Which strain along [001] under uniaxial stress sets the volume per atom of Mn6Ga2CN (P4/mmm) to a given value

Question: at what strain along [001] under uniaxial stress does the volume per atom of Mn6Ga2CN (P4/mmm) reach 10.752 Å³, within 0.007 Å³? I answered this with PBE calculations in VASP. There are no runs outside -2.25, -1.5, -0.75 and 0 %, so intermediate settings cannot be checked.

A first run at 0 % yields 10.895 Å³. The last value is too high, and stretching a crystal usually gives it more volume. The next setting is therefore -0.75 %, with a result of 10.845 Å³. Fitting a line through the last two results puts the target near -2.15 %. I ran the nearest setting, -2.25 %: 10.748 Å³. The target was 10.752 Å³, and this result is within the tolerance, which ends the search.